# Screening films that contain silicon by ionisation energy

For 9 films that contain silicon, r2SCAN calculations in GPAW determine the ionisation energy one crystal at a time until one matches 4.9 eV within 0.1 eV. Earlier calculations give the band gap of each candidate, listed below.

```
candidate,crystal structure,film,band gap (eV)
SiSn(100),Imm2,"4.2 Å, H-capped",2.101
SnSiO4(010),Cmmm,9.7 Å,2.023
Si2GeN4(010),P2_1/m,5.9 Å,1.978
Y2Si2O7(010),P2_1/c,5.4 Å,4.301
SrGaSiH(11-20),P3m1,8.3 Å,0.777
SiGe5(100),I-4m2,"8.0 Å, H-capped",1.433
HfSiO4(100),P-42_1m,9.0 Å,5.190
Si2N2O(110),Cmc2_1,18.9 Å,4.396
Si4GeSn(11-20),P3m1,"6.1 Å, H-capped",1.682
```

The search draws on a trend from earlier results: films that contain silicon with a larger band gap mostly have a higher ionisation energy. First, we calculate HfSiO4(100) and obtain 7.7 eV. To bring the value down, the next candidate is Si4GeSn(11-20), with a smaller band gap of 1.682 eV. It gives 4.9 eV. This crystal meets the target, and the search ends.